Target: a volume per atom of 23.0 Å³, tolerance 0.5 Å³, among 11 crystals of space group P3m1. The calculations use PET-OMAD-S in UPET and treat one candidate at a time. The following list shows the mean atomic mass, known for all candidates.

\begin{tabular}{lr}
\hline
candidate & mean atomic mass (u) \\
\hline
Zn3SeS2 & 56.5 \\
SrZn2SbP & 74.2 \\
Y2GaN3 & 48.3 \\
Zn5CdSe6 & 76.1 \\
Mg2Cd4Se5S & 77.1 \\
Zn3HgTe2S2 & 89.5 \\
CaAl2GaAs & 47.7 \\
BePbSeS & 81.8 \\
MgZn2CdO4 & 41.4 \\
Si4GeC5 & 24.5 \\
Zn3TeS2 & 64.6 \\
\hline
\end{tabular}

Among crystals of space group P3m1, earlier results show that a higher mean atomic mass mostly goes with a larger volume per atom. This guides the choice. The candidate Zn3HgTe2S2 goes first and gives 24.8 Å³. Since the value is too high, we choose BePbSeS, whose mean atomic mass is lower at 81.8 u. Its result is 23.9 Å³. From a straight line through the last two points, the target falls at a mean atomic mass of about 74.1 u. We take SrZn2SbP (74.2 u), the nearest one left, and get 23.0 Å³. This crystal meets the target of 23.0 Å³. The search ends after three runs.